Finding the biaxial strain in its plane that gives BiSbTeSe2 (single layer) a target mean nearest-neighbour distance

Which biaxial strain in its plane brings the mean nearest-neighbour distance of BiSbTeSe2 (single layer) to 2.876 Å, within 0.001 Å? The answer is sought with LDA in GPAW. Calculations are available only at the following settings: 0, +0.75, +1.5 and +2.25 %.

At 0 %, the result is 2.861 Å. The value so far is too low. Since stretching a crystal usually moves its atoms apart, the next run moves to +0.75 %, which gives 2.868 Å. A straight line through the last two runs reaches the target at about +1.61 %. The nearest available setting is +1.5 %, which gives 2.874 Å. The direction was right, the step too small. A run at +2.25 %, further on, gives 2.880 Å. Neither +1.5 % nor +2.25 % gives a result within the tolerance, although the target of 2.876 Å falls between them and no setting lies in between. Of the two, +1.5 % comes closer, with 2.874 Å. A straight line through both results meets the target at roughly +1.75 %.

The following table summarises each of these runs in the order in which they were made.

```
strain (%)  mean nearest-neighbour distance (Å)
0                                         2.861
0.75                                      2.868
1.5                                       2.874
2.25                                      2.880
```